## Adjusting the mean nearest-neighbour distance of Ti3Cr2N5 (C2/m) by thickness of a film with (100) faces

This section describes a search for the thickness of a film with (100) faces that brings the mean nearest-neighbour distance of Ti3Cr2N5 (C2/m) to 1.991 Å, within 0.007 Å. All runs use PET-OMat-S in UPET. Calculations are available only at the following settings: 4.2, 8.4, 12.6 and 16.7 Å.

An initial calculation at 8.4 Å yields 1.958 Å. The result lies below the target. To establish which way the value moves, a further run is made at 12.6 Å. It yields 1.994 Å. This result is within the tolerance, and the search ends after two runs.